# The volume per atom of La2CoO4 (I4/mmm) as a function of strain along [100] under uniaxial stress

For La2CoO4 (I4/mmm), we need the strain along [100] under uniaxial stress at which its volume per atom comes to 13.48 Å³ within 0.01 Å³. We find it with PBE runs in Quantum ESPRESSO 7.5. Only the settings -2, -1, 0, +1 and +2 % are available for runs.

The first run, at 0 %, gives 13.50 Å³.

It is known that stretching a crystal usually gives it more volume. As the current value is too high, the search moves to -1 % and obtains 13.45 Å³. No setting reaches the target. -1 % and 0 % are neighbours, and 13.48 Å³ lies between their results, yet neither falls within the tolerance. The closest is 0 %, with 13.50 Å³, and a straight line between the two results meets the target at about -0.4 %.